Searching among crystals that contain aluminium for a chosen band gap

Goal: find which of 14 crystals that contain aluminium has a band gap of 4.372 eV, within 0.200 eV. We calculate the band gap one candidate at a time with revPBE in ABINIT 10.8.3. We take structures that were relaxed beforehand with PBEsol, not with the method of these calculations. We already have the mean atomic mass of each candidate, listed here:

```
candidate,structure,mean atomic mass (u)
MgAl2S4,spinel,29.50
AlIn3S6,R3,56.38
Al3InS6,R3,38.81
Al2AsP,R3m,39.96
AlN,wurtzite,20.49
YAl2N3,P3m1,30.82
Al2CdS4,spinel,42.09
Zr4Al2CN,P-3m1,55.61
AlB2N3,Cmc2_1,15.10
TiNbAlC,P6_3mc,44.94
Al3Ga2BN6,P31m,26.27
Sc2Al3Ga3N8,Pm,30.76
Al3Mo,I4/mmm,44.22
GaAlN2,P3m1,31.18
```

Among crystals that contain aluminium, a higher mean atomic mass mostly goes with a smaller band gap, according to earlier results. The search uses this to pick candidates.

First candidate: MgAl2S4. Its band gap comes out at 2.647 eV. That is too low, so we move to a crystal with a lower mean atomic mass: AlB2N3, at 15.10 u. It gives 5.062 eV. From the last two results, a straight line places the target at a mean atomic mass of about 19.21 u. AlN, with 20.49 u, lies closest and yields 4.245 eV. This crystal fits 4.372 eV, so the search closes after three runs.